For WS2 (R3m), we search for the biaxial strain in the (0001) plane that gives an in-plane stress of -4.16 GPa, within 0.80 GPa. Each run uses r2SCAN+D3(BJ) in VASP. We can run the calculations only at -2.4, -1.2, +1.2 and +2.4 %.

We start at +2.4 % and get 6.91 GPa. With the value too high, we turn to -1.2 %, because more stretching needs more tensile stress. This run gives -3.91 GPa. That is within the tolerance, so no further runs are needed.